Finding a wanted formation energy among crystals of space group Pmm2

Among 12 crystals of space group Pmm2, we look for a formation energy of −0.612 eV/atom, with a tolerance of 0.060 eV/atom. The formation energy is calculated with PBE in Quantum ESPRESSO 7.5, one crystal after another.

Here are the mean nearest-neighbour distances of the candidates, from calculations done before.

```
candidate     mean nearest-neighbour distance (Å)
MgCdSeS                                      2.54
TaNb2AlCN3                                   2.14
SiGeSn2                                      2.59
GeSnPbC                                      2.39
AuSn2PO6                                     1.98
NbPtIrMo5                                    2.57
ZnBe2CdTeSe3                                 2.38
ZrHf2GeO8                                    2.01
RbCd3HgAs3                                   2.89
TiNi3Ir3W                                    2.62
YScAl2N4                                     2.11
Be2Cd2TeSe3                                  2.41
```

Earlier work on crystals of space group Pmm2 shows that their formation energies mostly grow with their mean nearest-neighbour distances, so the mean nearest-neighbour distance of a candidate is a fair guide to its formation energy. The first candidate is YScAl2N4, and its formation energy comes out as −1.322 eV/atom. The result is below the target. Next is GeSnPbC, with a larger mean nearest-neighbour distance of 2.39 Å, which gives 0.798 eV/atom. A straight line through the last two points reaches the target at a mean nearest-neighbour distance near 2.20 Å. The best match left is TaNb2AlCN3, with a mean nearest-neighbour distance of 2.14 Å, which gives −0.795 eV/atom. That falls short. A crystal with a larger mean nearest-neighbour distance is next, namely ZnBe2CdTeSe3 at 2.38 Å, giving −0.573 eV/atom. This crystal is the one we were looking for.